The aim is to find, among 11 crystals of space group I-4, a crystal whose band gap is 4.225 eV within 0.100 eV. Each candidate is calculated in turn with mBJ in VASP. The crystal structures had been relaxed beforehand with a different method, PBEsol.

The candidates and their known mean atomic masses are listed below.

```json
[
  {"candidate": "LaScNb2O8", "mean atomic mass (u)": 41},
  {"candidate": "Zr2HfTiO8", "mean atomic mass (u)": 45},
  {"candidate": "GaInCu2Te4", "mean atomic mass (u)": 103},
  {"candidate": "LiIn2AgS4", "mean atomic mass (u)": 59},
  {"candidate": "Ga2CuAgSe4", "mean atomic mass (u)": 78},
  {"candidate": "HfSi4GeN8", "mean atomic mass (u)": 34},
  {"candidate": "AlPO4", "mean atomic mass (u)": 20},
  {"candidate": "NaAuRe2O8", "mean atomic mass (u)": 60},
  {"candidate": "MgCdSn2P4", "mean atomic mass (u)": 62},
  {"candidate": "MgAg2GeS4", "mean atomic mass (u)": 55},
  {"candidate": "Mg2SiSnAs4", "mean atomic mass (u)": 62}
]
```

Earlier results for crystals of space group I-4 show that those with a higher mean atomic mass mostly have a smaller band gap. This guides the choice among the candidates.

Starting with MgCdSn2P4, the result is 1.704 eV.

The result is below the target. A lower mean atomic mass is chosen next: LaScNb2O8, with 41 u, which gives 4.226 eV.

The crystal therefore meets the target. No further candidates were examined.